### Search among films with (100) faces for a target electron affinity

The aim is to find, among 12 films with (100) faces, one with an electron affinity of 4.041 eV ± 0.050 eV. Candidates are calculated one by one with LDA in CP2K 2026.2. All structures had first been relaxed using HSE06. The band gap of each candidate is known from earlier calculations:

```json
[
  {"candidate": "Cd2SiSnP4(100)", "crystal structure": "I-4", "film": "5.8 Å", "band gap (eV)": 0.87},
  {"candidate": "Ga2In3P5(100)", "crystal structure": "I-4m2", "film": "6.0 Å", "band gap (eV)": 0.37},
  {"candidate": "AlAgHg2S4(100)", "crystal structure": "I-42m", "film": "14.4 Å", "band gap (eV)": 0.86},
  {"candidate": "GeSn4Te5(100)", "crystal structure": "I4", "film": "19.7 Å", "band gap (eV)": 0.68},
  {"candidate": "Bi2SO2(100)", "crystal structure": "Pnnm", "film": "7.6 Å", "band gap (eV)": 1.49},
  {"candidate": "Zn4CdTeSe4(100)", "crystal structure": "Imm2", "film": "8.2 Å", "band gap (eV)": 1.44},
  {"candidate": "Zn2GaNO2(100)", "crystal structure": "Cmc2_1", "film": "4.8 Å", "band gap (eV)": 1.66},
  {"candidate": "Ag2SnSeS2(100)", "crystal structure": "Cmc2_1", "film": "18.3 Å", "band gap (eV)": 0.51},
  {"candidate": "Cd3Hg2SeS4(100)", "crystal structure": "I-4m2", "film": "6.3 Å", "band gap (eV)": 0.98},
  {"candidate": "ZnAlNO(100)", "crystal structure": "Pca2_1", "film": "5.5 Å", "band gap (eV)": 2.10},
  {"candidate": "Mg2CdSeS2(100)", "crystal structure": "Cmc2_1", "film": "12.3 Å", "band gap (eV)": 2.30},
  {"candidate": "Pb3O4(100)", "crystal structure": "Pbam", "film": "6.8 Å", "band gap (eV)": 1.79}
]
```

For films with (100) faces, a larger band gap mostly goes with a smaller electron affinity. The choice of candidate follows this.

1. Bi2SO2(100) is calculated first. The electron affinity is 3.772 eV.
2. Too low. Next is Cd3Hg2SeS4(100), whose band gap is smaller at 0.98 eV. The result is 4.588 eV.
3. From a straight line through the last two points, the target lies near a band gap of 1.32 eV. We take Zn4CdTeSe4(100), at 1.44 eV, and get 4.074 eV.

This crystal matches the target. No further candidates are needed.